Searching crystals of three elements for a wanted mean nearest-neighbour distance

Using r2SCAN in VASP 6.6.1, we calculate the mean nearest-neighbour distance of 9 crystals of three elements, one at a time, until we find one at 2.1561 Å within 0.0300 Å. Here is the mean atomic mass of each candidate, known before the search begins.

```
candidate,structure,mean atomic mass (u)
CaSiO3,cubic perovskite,23
NiAuSn8,C222,121
Cu3AuSn4,P-3m1,108
Ta2NbP3,P3m1,91
YGaN2,P3m1,47
HgBi2O6,P4_2/mnm,79
Ca2PF,P-3m1,33
Sc5Al3N8,R-3m,26
CoNiTe2,P-3m1,93
```

Earlier results for crystals of three elements show that those with a higher mean atomic mass mostly have a larger mean nearest-neighbour distance as well. We use this to guide the choice among the candidates.

Our first calculation is for Ca2PF, with a result of 2.7965 Å.

That is too high, so next we take a crystal with a lower mean atomic mass: CaSiO3, whose mean atomic mass is 23 u. It gives 1.9355 Å.

From a straight line through the previous two results, the target should sit at a mean atomic mass near 26 u. The best match left is Sc5Al3N8, whose mean atomic mass is 26 u, and it gives 2.1527 Å.

That makes this crystal the one we wanted, and the search is done.